## Films with (001) faces screened by band gap

The aim was to find which of 8 films with (001) faces had a band gap of 1.4 eV, within 0.2 eV. The band gap was calculated for one candidate at a time with r2SCAN in the unnamed plane-wave code.

The table below lists the mean nearest-neighbour distance of the candidates, taken from earlier calculations.

```
candidate,crystal structure,film,mean nearest-neighbour distance (Å)
TiO2(001),C2/m,12.4 Å,1.8509
LaYO3(001),C2/m,22.9 Å,2.2829
Sr10Br2N5F3(001),–,"13 Å, Br at the surface",2.5847
HfTiO4(001),P2/c,7.7 Å,1.9372
InCd2Te3(001),–,"9 Å, Cd at the surface",3.0112
HfO2(001),rutile,9.7 Å,1.9707
Zr2Cu(001),I4/mmm,16.6 Å,2.8326
Y4AlNi3(001),–,"11 Å, Al at the surface",2.6346
```

For films with (001) faces, earlier results indicated that the band gap is mostly smaller where the mean nearest-neighbour distance is larger. This was used to pick candidates. Zr2Cu(001) was taken as the first candidate. Its band gap was 0.0 eV. The result was below the target, and the next candidate was chosen with a smaller mean nearest-neighbour distance. This was Sr10Br2N5F3(001) (2.5847 Å), which gave 1.4 eV. This crystal met the target of 1.4 eV and was therefore the one sought.